We want the pressure at which Cd5TeSeS3 (Imm2) has a lattice parameter c of 29.9675 Å, within 0.0800 Å. To find it, runs are made with PBE in VASP 6.6.1. A run may be requested at 0, 2, 4, 6 and 8 GPa, but not at any other setting.

The search starts at 8 GPa. The result there is 28.8089 Å. The value so far is too low. Since pressure usually shortens the lattice parameters, the next setting to try is 4 GPa, which gives 29.6149 Å. The last two points, joined by a straight line, reach the target at about 2.3 GPa. The closest available setting, 2 GPa, gives 30.0189 Å. This is within the tolerance of the target, and the search is complete.

Taken together, the runs form the table below, arranged in the order in which they were made.

| pressure (GPa) | c (Å) |
|---|---|
| 8 | 28.8089 |
| 4 | 29.6149 |
| 2 | 30.0189 |